# Which share of Si replaced by Ge gives the wanted density for CoAgSi2 (Pmc2_1)

Target: a density of 6.8 g/cm³ for CoAgSi2 (Pmc2_1), within 0.1 g/cm³. The setting to vary is the share of Si replaced by Ge. All runs use PBE in SIESTA 5.4.2. Settings are fixed in advance. They are 0, 25, 50 and 75 %, and runs are possible at these only.

The first run is at 75 %. It gives 7.6 g/cm³.

No setting lies past the one used first. That first value was too high. The search can therefore move in one direction only. It moves to 25 %, which gives 6.8 g/cm³. The result meets the target of 6.8 g/cm³ within the tolerance. The search stops after two runs.